## Crystals of space group I4/mmm: a search by formation energy

The candidates are 17 crystals of space group I4/mmm. The goal is a formation energy of -1.61 eV/atom, within 0.07 eV/atom. We calculate the formation energy of one candidate after another, with MACE-MPA-0 in MACE.

Earlier calculations give the mean nearest-neighbour distance of each candidate. The table lists them.

| candidate | mean nearest-neighbour distance (Å) |
|---|---|
| CoPt2 | 2.6450 |
| TaW2 | 2.7689 |
| Sc2In2As3N | 2.4672 |
| AgAs2 | 2.8158 |
| Ba2SrCaNb4O12 | 2.2081 |
| LaRu2Ge2 | 2.6427 |
| MgIn2O4 | 1.9804 |
| NaCuO | 2.0252 |
| TaMn4Al8 | 2.5464 |
| ZrRu2N3 | 2.0216 |
| TiGa3 | 2.6705 |
| Ag5Hg4 | 2.9639 |
| Fe2Pt | 2.5331 |
| Ta2NbC3 | 2.2304 |
| NbPd3 | 2.7934 |
| Hf2Ti3N5 | 2.1371 |
| LaCo2B2 | 2.2016 |

Earlier results for crystals of space group I4/mmm show that a larger mean nearest-neighbour distance mostly goes with a higher formation energy. We use this to choose.

Sc2In2As3N is calculated first. Its formation energy is -0.51 eV/atom. Above the target. The next candidate, NaCuO, has a smaller mean nearest-neighbour distance of 2.0252 Å. It gives -1.10 eV/atom. That is too high. So a crystal with a smaller mean nearest-neighbour distance is next: MgIn2O4, with 1.9804 Å. It gives -1.62 eV/atom. So this is the crystal we wanted. It meets -1.61 eV/atom.